The aim of this search is to find the strain along [11-20] under uniaxial stress at which the product of resistivity and mean free path of MgB2 (P6/mmm) reaches 9.028 ×10⁻¹⁶ Ω m², within 0.005 ×10⁻¹⁶ Ω m². Each setting is checked by a calculation with PBE in VASP 6.6.1. The available settings are -1.5, -1, -0.5 and 0 %, and runs at any other setting are not possible.

At 0 %, the starting point, the result is 9.136 ×10⁻¹⁶ Ω m².

With the starting setting at the edge of what is available and its result above the target, the search can only proceed in one direction. It moves to -1 %, where the calculation returns 9.041 ×10⁻¹⁶ Ω m².

Continuing in the same direction, which proved correct but insufficient, the run at -1.5 % yields 9.026 ×10⁻¹⁶ Ω m².

This result lies within the tolerance around the target of 9.028 ×10⁻¹⁶ Ω m², so the search stops here after three runs.